**Films with (010) faces that contain oxygen: finding a crystal by its electron affinity**

The question: which of 13 films with (010) faces that contain oxygen has an electron affinity of 1.219 eV, within 0.200 eV? The electron affinity is calculated with HSE06@PBE in GPAW, for one candidate at a time. The structures were relaxed beforehand with PBEsol. Each candidate's band gap is already known from earlier work. Here they are.

```
candidate        crystal structure    film  band gap (eV)
Cs2BrClO6(010)                  Cm   6.4 Å            5.9
Li2ZnGeO4(010)                C2/m   7.3 Å            4.0
Hf2In2O7(010)                 C2/m   4.5 Å            4.1
Ga2SiGeO7(010)                  Cm  12.4 Å            4.5
HfWN2O2(010)                    Pc  15.1 Å            2.9
SnSiO4(010)                   Cmmm   6.4 Å            3.3
Y2Si2O7(010)                P2_1/c   5.4 Å            5.5
Li3AlGa2O6(010)               C2/m   8.6 Å            4.4
MgZn2CdO4(010)                  Cm   6.7 Å            3.0
GeSnO4(010)                 P2_1/c   4.9 Å            2.8
Cd2SnO4(010)                  Pbam  10.0 Å            2.0
LiBeBO3(010)                   P-1   7.9 Å            6.2
MgTa2O6(010)                Pmn2_1  11.0 Å            5.5
```

We use a rule from earlier results for films with (010) faces that contain oxygen. A larger band gap usually comes with a smaller electron affinity. This guides the choice.

The first candidate is MgTa2O6(010). Its electron affinity comes out at 2.968 eV. Too high. The next candidate should have a larger band gap. We take LiBeBO3(010) (6.2 eV), which gives 1.232 eV. The search ends here. This crystal is the one.